Setting share of N replaced by C to reach a chosen lattice parameter c in AlGa2In3N6 (Cm)

The aim is to find the share of N replaced by C at which AlGa2In3N6 (Cm) attains a lattice parameter c of 8.085 Å (tolerance 0.006 Å). Calculations with PET-OMat-S in UPET 0.3.1 are used to answer this. Only the settings 0, 5.56, 8.33 and 16.67 % are accessible to the calculations.

The search begins at 5.56 %, which gives 8.062 Å.

This is too low. As a single run does not show which direction to take, a second run is made at 16.67 %. It gives 8.176 Å.

A straight line through the last two runs reaches the target at about 7.8 %. The nearest available setting, 8.33 %, gives 8.082 Å.

This lies within the tolerance, and the search ends here.